Calculations with r2SCAN in the unnamed code are used to find the share of Ge replaced by Ni at which Ge3N4 (P6_3/m) has a lattice parameter a of 8.066 Å. A deviation of up to 0.001 Å is accepted. Only 0, 4.17, 8.33 and 16.67 % are possible as settings for the runs.

Starting at 8.33 %, the calculation gives 8.060 Å. The value lies below the target. Since the direction is not yet known, a second run follows at 0 %. It gives 8.044 Å. That step moved away from the target. So the next run goes the other way, to 16.67 %. It gives 8.066 Å. That meets the target within the tolerance, so the search finishes with three runs.